The question is at which pressure the mean nearest-neighbour distance of SiS2 (I-42d) reaches 2.128 Å, within 0.001 Å. Calculations with r2SCAN in the unnamed plane-wave code answer it. Calculations are available only at 0, 1.5, 3 and 6 GPa, so the answer must be chosen from these settings.

Starting at 0 GPa gives 2.138 Å. Because pressure usually brings the atoms closer together, a value that is too high calls for a move to 3 GPa. That setting gives 2.124 Å. A linear estimate from the last two results puts the target at about 2.1 GPa, so the run is made at 1.5 GPa, the closest setting available, and gives 2.131 Å. Neither 1.5 GPa nor 3 GPa reaches 2.128 Å within the tolerance, although their results enclose it and the two settings are neighbours. The better of them is 1.5 GPa, giving 2.131 Å. A straight line between their results meets the target at about 2.1 GPa.